Among 8 crystals that contain scandium, we look for a minimum direct gap of 2.14 eV. A deviation of up to 0.10 eV is accepted. Candidates are calculated one by one with BLYP, using SIESTA. Before these calculations, the structures had been relaxed with PBE. For every candidate, we already know the mean atomic mass:

\begin{tabular}{lrr}
\hline
candidate & structure & mean atomic mass (u) \\
\hline
Sc2GeTe3Se & Imm2 & 89.19 \\
ScAlIn2O6 & R3 & 39.76 \\
Y3Sc2Al2N7 & R3m & 36.33 \\
ScGaIn3N5 & R3m & 52.92 \\
ScAlGa2O6 & R3 & 30.74 \\
NaScHf2O6 & I-42m & 52.09 \\
NaScTi2O6 & I-42m & 25.97 \\
ScPb2BiO6 & Fm-3m & 76.43 \\
\hline
\end{tabular}

For crystals that contain scandium, a higher mean atomic mass mostly means a smaller minimum direct gap. We use this to choose the next candidate.

1. The search begins with Y3Sc2Al2N7, which gives 1.04 eV.
2. The result is below the target. Next: a crystal with a lower mean atomic mass, namely NaScTi2O6 (25.97 u). Result: 2.08 eV.

This crystal meets the target of 2.14 eV. The search ends after two runs.